The search covers 13 crystals of space group Amm2 and looks for a band gap of 0.94 eV ± 0.08 eV. Each candidate gets its own r2SCAN calculation in VASP 6.6.1. The formation energy of each candidate is known from earlier calculations and appears below.

```
candidate	formation energy (eV/atom)
In12FeOs3	-0.023
Si7Ge	0.005
Ni5IrWMo	-0.079
Hf2Ta3N5	-1.415
CsPbIBr2	-1.499
Ti3CoPd2Ge3	-0.654
Zn4AlGaAg2Se8	-0.734
MgZnCd2O4	-1.697
Fe2NiCu4Pt	-0.005
Y3Mg3Ag2Au	-0.245
SrTi2PbO6	-3.035
ZrTi2VSi8	-0.471
NbPb2BiO6	-1.828
```

Earlier results on crystals of space group Amm2 guide the selection. Where the formation energy is higher, the band gap is mostly smaller.

The search begins with Si7Ge, whose band gap is 0.69 eV.

Since the value is too low, we choose Y3Mg3Ag2Au, whose formation energy is lower at -0.245 eV/atom. Its result is 0.00 eV.

The result for Y3Mg3Ag2Au moves away from the target, against the rule of thumb, so the formation energy does not decide everything. Since the value is too low, we choose Hf2Ta3N5, whose formation energy is lower at -1.415 eV/atom. Its result is 0.00 eV.

That is too low, so the next candidate has a lower formation energy: NbPb2BiO6, at -1.828 eV/atom. It gives 1.98 eV.

By a straight line through the last two results, the target lies near a formation energy of -1.611 eV/atom. Closest among those left is MgZnCd2O4 with -1.697 eV/atom, and it gives 0.96 eV.

The value falls within the tolerance, which makes this the crystal the search looks for.